Which of 15 crystals that contain niobium has a formation energy of -0.6794 eV/atom within 0.0800 eV/atom is determined by PBE calculations in SIESTA, one candidate at a time.

The mean atomic mass of each candidate is already known:

```
candidate	structure	mean atomic mass (u)
NbW6	Fmmm	170.85
TaNbMoSi6	P222_1	59.81
Ta5NbN6	P-6	90.14
Nb2RuWO8	Cmm2	49.89
HfTiNbN3	I4mm	60.21
Hf4NbN5	R-3m	87.69
NbMoN2	P-3m1	54.22
Ta2NbC3	P-3m1	81.81
TiNbCN	P3m1	41.70
Hf2NbVSi4	Pmmm	76.65
HfNbC2	P-6m2	73.85
Ba2NbSnO6	Pmm2	58.23
Hf2TiNbSi4	Pmmm	76.26
NbRu2	cubic Laves	98.35
Nb5VSn2	P-4m2	94.11
```

For crystals that contain niobium, earlier results show mean atomic masses and formation energies rising together in most cases, and the choice of candidates follows this. The formation energy of TiNbCN, the first candidate, comes out as -0.8755 eV/atom. The result is too low. Next is Nb2RuWO8, whose mean atomic mass is higher (49.89 u), giving -2.1298 eV/atom. With Nb2RuWO8, the result moved away from the target despite its mean atomic mass. The mean atomic mass is thus only a partial guide, and the search proceeds. Since the value falls short of the target, NbRu2 follows, with a higher mean atomic mass (98.35 u) and a result of -0.0270 eV/atom. A linear estimate from the last two results gives a mean atomic mass of about 83.32 u. The closest remaining candidate, Ta2NbC3 at 81.81 u, yields -0.6784 eV/atom. Ta2NbC3 gives -0.6784 eV/atom and so meets the target, after four runs.